### A target minimum direct gap among crystals of space group P-6m2

The question is which of 9 crystals of space group P-6m2 has a minimum direct gap of 1.49 eV, within 0.04 eV. We calculate the minimum direct gap with PBEsol in FLEUR, one candidate at a time. Before these calculations, the crystal structures had already been relaxed with rev-vdW-DF2. We start with the mean atomic mass, which is known for all of them.

| candidate | mean atomic mass (u) |
|---|---|
| SiC | 20.05 |
| WMoTe2Se2 | 115.49 |
| GeSiC2 | 31.18 |
| BP | 20.89 |
| In2PI | 96.88 |
| WMoTe4 | 131.70 |
| BN | 12.41 |
| MoTeSe | 100.84 |
| GeC | 42.32 |

The choice is guided by earlier results for crystals of space group P-6m2, in which a higher mean atomic mass mostly came with a smaller minimum direct gap.

We start with WMoTe4, and its minimum direct gap comes out at 0.93 eV.

Since that's too low, we look for a lower mean atomic mass. For WMoTe2Se2 the mean atomic mass is 115.49 u, and the result is 0.80 eV.

Against what the rule of thumb suggests, WMoTe2Se2 takes us further from the target, which shows the mean atomic mass isn't the whole story. We're under the target, so the next candidate should have a lower mean atomic mass. In2PI has 96.88 u, and it comes out at 0.79 eV.

The rule of thumb doesn't hold for In2PI: the result got further from the target, so other things matter besides the mean atomic mass. We're under the target, so the next candidate should have a lower mean atomic mass. GeC has 42.32 u, and it comes out at 1.51 eV.

That is within the tolerance, so this crystal is the one we were looking for, found after four runs.